We ask at which biaxial strain in the (0001) plane the strain normal to the plane of WSeS (P-3m1) reaches −0.82 %, within 0.08 %. We answer this with GFN1-xTB calculations in tblite 0.8.0. Calculations are available only at -2.4, -1.2, +1.2 and +2.4 %.

We start at +1.2 %. This gives −0.39 %.

The result to date is too high. The next step follows from the fact that a crystal that is stretched in a plane usually gets thinner across it. Setting +2.4 % gives −0.81 %.

It matches −0.82 % within the tolerance. The search ends after two runs.